A density of 4.2 g/cm³, with a tolerance of 0.2 g/cm³, is to be found among 11 crystals of three elements. Each candidate is calculated separately with SevenNet-l3i5 in SevenNet.

Already known for each candidate is the mean atomic mass, as listed here:

```json
[
  {"candidate": "Mn3Ni3Sn2", "structure": "Amm2", "mean atomic mass (u)": 72.29},
  {"candidate": "Ca3AuN", "structure": "Pm-3m", "mean atomic mass (u)": 66.24},
  {"candidate": "Li2SO4", "structure": "P2_1/c", "mean atomic mass (u)": 15.71},
  {"candidate": "YScAl4", "structure": "Pmma", "mean atomic mass (u)": 40.30},
  {"candidate": "Sc6NiTe2", "structure": "P-62m", "mean atomic mass (u)": 64.85},
  {"candidate": "CoNiSi4", "structure": "C2/m", "mean atomic mass (u)": 38.33},
  {"candidate": "CeZr3O8", "structure": "Pm-3m", "mean atomic mass (u)": 45.15},
  {"candidate": "AlBAs2", "structure": "R3m", "mean atomic mass (u)": 46.91},
  {"candidate": "Ga4SbAs3", "structure": "Cm", "mean atomic mass (u)": 78.18},
  {"candidate": "FeCo2Ni", "structure": "P2/m", "mean atomic mass (u)": 58.10},
  {"candidate": "AlIn2N3", "structure": "R3", "mean atomic mass (u)": 49.77}
]
```

For crystals of three elements, earlier results show that a higher mean atomic mass mostly goes with a higher density. This was used to guide the choice.

1. The search begins with YScAl4. Its density comes out as 3.5 g/cm³.
2. To bring the result up, AlBAs2 was tried, having a higher mean atomic mass of 46.91 u. It gives 4.1 g/cm³.

The search therefore stops here, since this is the crystal that was sought.